# Selecting from crystals that contain lithium by band gap

The task is to find, among 10 crystals that contain lithium, a crystal whose band gap is 2.4 eV, to within 0.1 eV. Each candidate is calculated in turn with TM in VASP 6.6.1.

The table below lists the formation energy of each candidate, taken from earlier calculations.

| candidate | structure | formation energy (eV/atom) |
|---|---|---|
| Li2SnTe3 | Imm2 | -0.5829 |
| LiInS2 | I-42d | -1.0075 |
| LiAlC | half-Heusler | -0.1496 |
| LiInO2 | R-3m | -1.8561 |
| LiGaC | half-Heusler | 0.0714 |
| LiO | zinc blende | -0.7598 |
| KLiNb2O6 | R3 | -2.5888 |
| Li2SiTe3 | Imm2 | -0.5147 |
| LiMgSb | half-Heusler | -0.3723 |
| LiInSe2 | R-3m | -0.8750 |

The choice is guided by earlier results for crystals that contain lithium. In these, a higher formation energy mostly comes with a smaller band gap.

The first candidate is LiGaC, with a band gap of 0.9 eV.

As the value falls short of the target, a crystal with a lower formation energy is chosen next. This is LiInSe2, at -0.8750 eV/atom, and the result is 1.1 eV.

Below the target: a lower formation energy is needed, and LiInO2, at -1.8561 eV/atom, gives 2.4 eV.

That is close enough to 2.4 eV, and the search ends with this crystal.